For Al4Ga4AsN7 (Pm), the task is to tune the pressure until the lattice parameter a is 5.6359 Å to within 0.0030 Å. The calculations were done with PBE in VASP 6.6.1. We can only run at 0, 1.5, 3 and 4.5 GPa, which means the closest match among those is the best we can report.

I started at 0 GPa and got 5.6890 Å.

As the value is too high and pressure usually shortens the lattice parameters, the search shifts to 3 GPa. That run gave 5.6523 Å.

A straight-line fit to the last two runs points to about 4.3 GPa. The nearest setting is 4.5 GPa, with a result of 5.6351 Å.

That sits within the tolerance of the target, so no further runs are needed. Total: three runs.

Here is the complete set of runs in the order they were made:

| pressure (GPa) | a (Å) |
|---|---|
| 0 | 5.6890 |
| 3 | 5.6523 |
| 4.5 | 5.6351 |